At what biaxial strain in the (001) plane does the density of AlGa3In2N6 (Cm) reach 5.90 g/cm³, within 0.02 g/cm³? Calculations with PBEsol in VASP answer this. The choice of settings is fixed. Calculations can be done at -3, -1.5, 0, +1.5 and +3 %, and at no other values.

We start at 0 %. The result is 6.09 g/cm³.

Our value is too high. Because stretching a crystal usually lowers its density, the search moves toward +1.5 %. That run gives 5.99 g/cm³.

Next comes a linear estimate. The last two runs point to about +2.9 %. At +3 %, the closest setting, the result is 5.89 g/cm³.

It meets the tolerance. In total the search took three runs.